The pressure is varied for LuPb2AsO6 (P4/mmm). The aim is a lattice parameter a of 4.0452 Å, with a tolerance of 0.0080 Å. UPET 0.3.1 computes each run with PET-MAD-S 1.6. We can run the calculation at 0, 5, 10, 15 and 20 GPa, and at no other setting.

A run at 0 GPa comes first. It returns 4.1363 Å. The value so far is too high. We know that pressure usually shortens the lattice parameters. The next setting is therefore 5 GPa. It gives 4.0875 Å. The linear estimate from the last two runs is about 9.3 GPa. We run the nearest setting, 10 GPa. The result is 4.0463 Å. 4.0463 Å is close enough to 4.0452 Å. The search ends at 10 GPa, after three runs.